### A crystal with the wanted maximum gap near the Fermi level among tin-doped crystals

This report tracks a search among 12 tin-doped crystals for a maximum gap near the Fermi level of 1.2 eV within 0.1 eV, using PBEsol in VASP, one candidate per run.

Earlier calculations give the following distance to the site's neighbours for the candidates:

| candidate | crystal structure | defect | mean distance to neighbours (Å) |
|---|---|---|---|
| AlAgO2 | P6_3/mmc | Sn-doped, cell of 32 atoms | 2.0528 |
| Al2AsP | P-4m2 | Sn-doped, cell of 32 atoms | 2.6021 |
| Ga4In2AsP5 | Cm | Sn-doped, cell of 24 atoms | 2.5392 |
| CaLiSb | P4/nmm | Sn-doped, +1% biaxial strain in the (001) plane, cell of 24 atoms | 3.0598 |
| K2BaMgP2O8 | P-3m1 | Sn-doped, cell of 42 atoms | 1.9409 |
| BeCdGe2P4 | I-4 | Sn-doped, cell of 40 atoms | 2.5153 |
| Sc2SO2 | P6_3/mmc | Sn-doped, cell of 30 atoms | 2.2395 |
| AlGaCu2O4 | P-3m1 | Sn-doped, −1.2% biaxial strain in the (0001) plane, cell of 32 atoms | 2.0588 |
| CdSb2O6 | P-31m | Sn-doped, cell of 27 atoms | 2.0730 |
| Al3InSbP3 | Pmm2 | Sn-doped, cell of 32 atoms | 2.5601 |
| HfTi3O8 | P2 | Sn-doped, cell of 24 atoms | 2.0730 |
| Al3Ga2InAs6 | Cm | Sn-doped, cell of 24 atoms | 2.6493 |

In earlier results for tin-doped crystals, the maximum gap near the Fermi level is mostly smaller where the distance to the site's neighbours is larger. This is used to pick candidates.

The first calculation, for Sn-doped AlGaCu2O4, gives 0.9 eV.

Below target. The next candidate, Sn-doped K2BaMgP2O8, has a smaller distance to the site's neighbours of 1.9409 Å and gives 3.4 eV.

Linear estimate from the last two results: distance to the site's neighbours about 2.0447 Å. Nearest remaining: Sn-doped AlAgO2, with 2.0528 Å, giving 1.0 eV.

With all three runs done, the search has not reached its target of 1.2 eV. The distance to the site's neighbours sought should fall between 1.9409 Å and 2.0528 Å, as the results and the search rule indicate, but the untried candidates all lie outside that range. The closest value, 1.0 eV, belongs to Sn-doped AlAgO2.